**Choosing the biaxial strain in the (10-10) plane for a target mean nearest-neighbour distance in SiGe (P6_3mc)**

This section looks for the biaxial strain in the (10-10) plane that brings the mean nearest-neighbour distance of SiGe (P6_3mc) to 2.411 Å within 0.001 Å. Each run is a revTPSS calculation in VASP. Runs can only be done at the following settings: -0.5, 0, +0.5 and +1 %.

Our starting point is 0 %, with a result of 2.405 Å. A value that is too low has to be corrected, and because stretching a crystal usually moves its atoms apart, the correction means going to +0.5 %. That run gives 2.408 Å. Drawing a straight line through the last two results, the target lies near +1.00 %. The nearest available setting, +1 %, gives 2.410 Å. That is close enough to 2.411 Å, and the search ends after three runs.